## Matching a target formation energy within crystals of three elements

The search looks among 14 crystals of three elements for one with a formation energy of -1.476 eV/atom, to within 0.100 eV/atom. Candidates are calculated one after the other with LDA in VASP. The candidates and their mean nearest-neighbour distance, as found in earlier calculations, are as follows.

| candidate | mean nearest-neighbour distance (Å) |
|---|---|
| CuAuSb2 (Cmmm) | 2.7410 |
| GeSb2Se4 (I-4m2) | 2.7714 |
| Al5GaN6 (P4/mmm) | 2.0043 |
| ZrGe3O8 (P2/m) | 1.8998 |
| CaCo2O4 (Cmcm) | 1.9241 |
| Al2RhIr (P4/mmm) | 2.5623 |
| InAuSb2 (R3m) | 2.6764 |
| GaAlSb2 (P3m1) | 2.6343 |
| Ga6As5P (P3m1) | 2.4037 |
| Mg4AlIn3 (R-3m) | 3.0024 |
| HfTiO4 (Cmmm) | 1.9662 |
| Nb2Al3Pt (P6_3/mmc) | 2.5949 |
| Cr3MoO12 (I4mm) | 1.6832 |
| Mg4Te3Se (P-43m) | 2.6481 |

Earlier results for crystals of three elements show that those with a larger mean nearest-neighbour distance mostly have a higher formation energy. This guides the choice of the next candidate.

First, ZrGe3O8 is calculated. Its formation energy is -2.464 eV/atom. To bring the value up, a crystal with a larger mean nearest-neighbour distance is chosen: Ga6As5P, at 2.4037 Å. It gives -0.328 eV/atom. A straight line through the last two results puts the target at a mean nearest-neighbour distance of about 2.1329 Å. Among the crystals left, Al5GaN6 comes nearest, at 2.0043 Å, and gives -1.421 eV/atom. Since the value is within the tolerance, this crystal is the answer, and no further crystals need to be checked.